This section looks for the share of Hf replaced by Nb at which the lattice parameter a of ZrHfZn2 (P4mm) is 4.28 Å, within 0.01 Å. All runs use PBE in VASP 6.6.1. The accessible settings are limited to 0, 33.3, 66.7 and 100 %, and no intermediate values can be run.

A first run at 66.7 % yields 4.22 Å. The result lies below the target, but one run cannot tell which way to move. At 0 %, the second run gives 4.35 Å. Using a straight line through the last two runs, the estimate is about 36 %. The nearest setting, 33.3 %, yields 4.28 Å. That result lies within the tolerance, so the search stops here after three runs.